# Searching crystals that contain nitrogen for a given density

This search looks for a crystal with a density of 4.68 g/cm³, within 0.10 g/cm³, among 10 crystals that contain nitrogen. The density is calculated with PBEsol in the unnamed plane-wave code, one candidate at a time.

The search uses the known mean atomic mass of each candidate, given below.

```
candidate        mean atomic mass (u)
HfTi2CN2 (Imm2)                    52
ZrTiCrN3 (P3m1)                    39
GaInAsN (P3m1)                     68
SiGe5N8 (Cc)                       36
Zr5C2N3 (P-6m2)                    52
Zr2HfN3 (P-3m1)                    67
GaAlN2 (P3m1)                      31
TiMoN2 (R3m)                       43
InBPN (R3m)                        43
Ca3Mg3N4 (C2)                      25
```

In earlier results for crystals that contain nitrogen, the mean atomic mass and the density mostly rise together. Candidates with a higher mean atomic mass are therefore expected to have a higher density. This guides the choice. The search begins with Zr2HfN3, which gives a density of 9.56 g/cm³. Since the value is too high, the next crystal needs a lower mean atomic mass. GaAlN2 has a mean atomic mass of 31 u. Its calculated value is 4.74 g/cm³. The sought crystal has been found. No further candidates are checked.